## How to pick, from crystals with the Heusler structure, a crystal with a chosen shear modulus

Using PBEsol in VASP 6.6.1, we calculate the shear modulus of one candidate at a time, looking among 13 crystals with the Heusler structure for one that gives 72.46 GPa within 4.00 GPa.

The following table collects the mean nearest-neighbour distance of each candidate from earlier calculations.

| candidate | mean nearest-neighbour distance (Å) |
|---|---|
| YScCu2 | 2.878 |
| NbAlFe2 | 2.532 |
| HfVMn2 | 2.580 |
| KNa2Bi | 3.394 |
| BeAlCo2 | 2.348 |
| LaZnHg2 | 3.110 |
| LiGa2Au | 2.725 |
| TiAlCu2 | 2.581 |
| AlCo2Ru | 2.499 |
| AlNi2Mo | 2.530 |
| Mg2CdAg | 2.908 |
| LuPd2Sn | 2.868 |
| V2WMo | 2.636 |

Earlier results tell us something helpful about crystals with the Heusler structure: those with a larger mean nearest-neighbour distance mostly have a lower shear modulus. We let this guide the search. We start with LuPd2Sn. The calculation gives 31.87 GPa. We are below the target, so we go to TiAlCu2, whose mean nearest-neighbour distance of 2.581 Å is smaller. This gives 64.19 GPa. A linear estimate from the last two results suggests a mean nearest-neighbour distance of about 2.508 Å. Among the crystals still left, AlCo2Ru is nearest, at 2.499 Å. Its result is 85.46 GPa. If the mean nearest-neighbour distance and the result were linked by a straight line, the target would sit at about 2.549 Å. We choose NbAlFe2, whose mean nearest-neighbour distance of 2.532 Å is closest, and get 135.44 GPa. The result for NbAlFe2 moved away from the target, against the rule of thumb. So the mean nearest-neighbour distance is not all that counts, and we go on with the search. We are above the target, so we go to HfVMn2, whose mean nearest-neighbour distance of 2.580 Å is larger. This gives 75.95 GPa. This is within the tolerance of the target, so this crystal is the one we were looking for.